The search concerns which of 11 crystals that contain nickel has a volume per atom of 11.73 Å³ to within 0.20 Å³. Candidates are evaluated one by one using MACE-MPA-0 in MACE 0.3.16. For every candidate, the mean atomic mass is already available and is listed below.

| candidate | structure | mean atomic mass (u) |
|---|---|---|
| Ni2HgGe | Heusler | 97.7 |
| InFeNiO4 | R3m | 41.9 |
| AlNi2W | Heusler | 82.1 |
| HfVNi6 | P-6m2 | 72.7 |
| NiAuPdPt | Cm | 139.3 |
| InNi2Sb | Heusler | 88.5 |
| Ni4Si3Ge | R3 | 49.0 |
| Ni2Pd | C2/c | 74.6 |
| Ni5S8 | C2/m | 42.3 |
| Nb3Co3Ni5 | Cm | 68.1 |
| Ni3Sn | Pmmn | 73.7 |

For crystals that contain nickel, it is known from earlier results that the volume per atom is mostly larger where the mean atomic mass is higher. This relation is applied when candidates are chosen.

NiAuPdPt is calculated first and gives 15.17 Å³. The value exceeds the target, so a candidate with a lower mean atomic mass is chosen. For AlNi2W (82.1 u), 12.87 Å³ is obtained. The target is estimated at a mean atomic mass of about 53.7 u by a straight line through the last two points, and Ni4Si3Ge, with 49.0 u, is the closest remaining choice. It gives 11.65 Å³. With this value, the target of 11.73 Å³ is reached, and this crystal was taken as the answer after three runs.